What biaxial strain in the (100) plane gives Al3GaSb3As (Cm) the wanted minimum direct gap

Aim of these runs: find the biaxial strain in the (100) plane at which the minimum direct gap of Al3GaSb3As (Cm) comes to 0.704 eV within 0.030 eV. Method: HSE06@PBE, program: GPAW 26.7.0. Before these calculations I had relaxed all crystal structures with PBEsol. I can only run the calculations at -2, -1, 0, +1 and +2 %.

I start at 0 %, which gives 1.055 eV. Too high. With a single run I cannot tell the direction, so I make a second run at +2 %, which gives 0.685 eV. That is inside the tolerance, and I need no further runs.